The aim was to find which of 12 crystals that contain zirconium had a minimum direct gap of 0.82 eV, within 0.10 eV. The minimum direct gap was calculated with PBEsol in GPAW, one candidate at a time. Before the search, the volume per atom of each candidate was known from earlier calculations. The values were these.

```
candidate	volume per atom (Å³)
ZrTi3O8 (I-42m)	10.10
BaSrZrTiO6 (F-43m)	13.23
SrZrN2 (R-3m)	14.23
Zr3HfS8 (P-43m)	19.92
ZrPdSi (half-Heusler)	18.31
ZrHf3Se8 (I-42m)	23.14
BaCaZrTiO6 (F-43m)	13.05
Zr3TiO8 (I-42m)	10.85
ZrHf2O6 (P-3m1)	10.73
ZrSiN2F2 (Fdd2)	11.86
Zr3Si3N8 (R-3m)	10.82
Sr3Zr2HfO9 (Cmmm)	14.00
```

Among crystals that contain zirconium, a larger volume per atom had mostly gone with a smaller minimum direct gap in earlier results, and the candidates were chosen accordingly.

Sr3Zr2HfO9 was calculated first and gave 3.67 eV. The result exceeded the target, and ZrHf3Se8, whose volume per atom was 23.14 Å³, was chosen for its larger volume per atom. It gave 0.70 eV. Since the value was below the target, the search moved to a smaller volume per atom with Zr3HfS8, at 19.92 Å³, which gave 0.84 eV. With this result, the crystal that had been sought was found after three runs.